Finding the pressure at which Si3GeSnC3 (P3m1) reaches a given lattice parameter c

Consider Si3GeSnC3 (P3m1). Calculations with r2SCAN+rVV10 in VASP 6.6.1 are used to find the pressure at which its lattice parameter c equals 13.48 Å, to within 0.02 Å. In this exercise the calculations can be carried out only at the settings 0, 1.5, 3, 4.5 and 6 GPa, so the answer must be chosen from among these values.

We begin at 0 GPa and obtain 13.72 Å. At this stage the value is too high. It is known that pressure usually shortens the lattice parameters, and so the setting 1.5 GPa should bring the value closer to the target. The run gives 13.60 Å. If the last two results are joined by a straight line, the target falls at about 3.0 GPa. We calculate at 3 GPa, the available setting nearest to it, and get 13.47 Å. That is close enough to 13.48 Å to meet the tolerance, and the search is therefore finished.

The table below lists all the runs described above, in the order in which they were made.

\begin{tabular}{lr}
\hline
pressure (GPa) & c (Å) \\
\hline
0 & 13.72 \\
1.5 & 13.60 \\
3 & 13.47 \\
\hline
\end{tabular}